Among 14 crystals that contain rubidium, I searched for one whose volume per atom equals 14.632 Å³ to within 1.000 Å³, using MACE-MPA-0 calculations in MACE, one candidate at a time.

The mean atomic mass of each candidate is already known and is listed in the following table.

```
candidate                  mean atomic mass (u)
Rb3Au3Sb2 (R-3m)                         136.35
RbSrLaMoO6 (F-43m)                        50.39
RbLi6BiO6 (R-3m)                          30.86
CsRbAgSbCl6 (F-43m)                       66.07
RbYCr2O6 (P4/mmm)                         37.44
RbNbO3 (cubic perovskite)                 45.27
RbKIBr (P4/mmm)                           82.84
RbO (zinc blende)                         50.73
Rb4GeO4 (P-1)                             53.17
RbCa2Nb3O10 (P4/mmm)                      37.77
Rb3KPd6Te8 (C2)                          108.60
Rb2SeBr6 (Fm-3m)                          81.04
RbF (P6_3/mmc)                            52.23
RbCuAgBr4 (P4_2/mmc)                      82.36
```

Among crystals that contain rubidium, a higher mean atomic mass has mostly gone with a larger volume per atom in earlier results, and I chose candidates accordingly.

For the first candidate, Rb3Au3Sb2, the calculation gives 34.959 Å³.

Since the result exceeds the target, the next candidate has a lower mean atomic mass. I took RbCuAgBr4 (82.36 u) and obtained 36.221 Å³.

Contrary to expectation, RbCuAgBr4 ends up further from the target, a reminder that the mean atomic mass is not all that counts. I continued from this point. To bring the result down, I turned to RbLi6BiO6, which has a lower mean atomic mass of 30.86 u. Its result is 11.477 Å³.

A straight line through the last two results puts the target at a mean atomic mass of about 37.43 u. Of the remaining candidates, RbYCr2O6 comes nearest (37.44 u), and it gives 11.695 Å³.

Since the result falls short of the target, the next candidate has a higher mean atomic mass. I took RbNbO3 (45.27 u) and obtained 13.802 Å³.

That is within the tolerance of the target, and I stopped the search at this crystal.